For TiH2 (fluorite), the biaxial strain in the (001) plane is varied until the product of resistivity and mean free path reaches 15.3 ×10⁻¹⁶ Ω m² within 0.4 ×10⁻¹⁶ Ω m². Each run is an LDA calculation in VASP. At present, the runs are limited to -4.5, -3, -1.5 and 0 %.

The first run, at -1.5 %, gives 12.8 ×10⁻¹⁶ Ω m².
This is too low, and one run does not show which way to go, so a second run follows at -4.5 %. It gives 17.8 ×10⁻¹⁶ Ω m².
Following a straight line through the last two points, the target should be reached near -3.0 %. At -3 %, the closest available setting, the result is 15.2 ×10⁻¹⁶ Ω m².
With the target of 15.3 ×10⁻¹⁶ Ω m² met within the tolerance, the search ends.